Using VASP 6.6.1 and PBEsol, we search for the biaxial strain in the (0001) plane at which Hf5CN4 (R-3m) reaches a density of 14.05 g/cm³ within 0.03 g/cm³. Calculations are available only at the following settings: -3.6, -2.4, -1.2 and 0 %.

At 0 %, the first result is 13.86 g/cm³.

Physics tells us that stretching a crystal usually lowers its density. With the current value too low, the search moves to -1.2 %, which gives 14.05 g/cm³.

Since this result is within the tolerance of the target, no further run is needed.